**Crystals of space group I-4m2 with a prescribed minimum optical phonon frequency**

Task: find, among 12 crystals of space group I-4m2, a crystal whose minimum optical phonon frequency is 128.2 cm⁻¹ (tolerance 5.0 cm⁻¹). Method: PBE, program: Quantum ESPRESSO 7.5, one candidate per run. For each candidate, the bulk modulus is already available from previous calculations:

| candidate | bulk modulus (GPa) |
|---|---|
| ScTaO4 | 167.6 |
| GaIn2As2P | 53.3 |
| In3As2P | 51.7 |
| Al3P2N | 104.0 |
| Ga3BiP2 | 57.2 |
| AlIn2As2P | 58.6 |
| Sc2AlN3 | 153.2 |
| Al2GaAs2P | 69.9 |
| GaIn2Sb3 | 39.2 |
| TiWO4 | 177.3 |
| Al2GaSbAs2 | 57.9 |
| Si4GeC5 | 204.8 |

For crystals of space group I-4m2, earlier results indicate that the minimum optical phonon frequency is mostly higher where the bulk modulus is higher. The choice of candidates follows this trend.

We start with Ga3BiP2. The result is 41.7 cm⁻¹.

Too low. Next is a crystal with a higher bulk modulus, namely Sc2AlN3 (153.2 GPa), which gives 177.1 cm⁻¹.

A straight line through the last two results puts the target at a bulk modulus of about 118.5 GPa. Of the remaining candidates, Al3P2N comes nearest (104.0 GPa). It gives 128.7 cm⁻¹.

The tolerance is met, and the search ends with this crystal.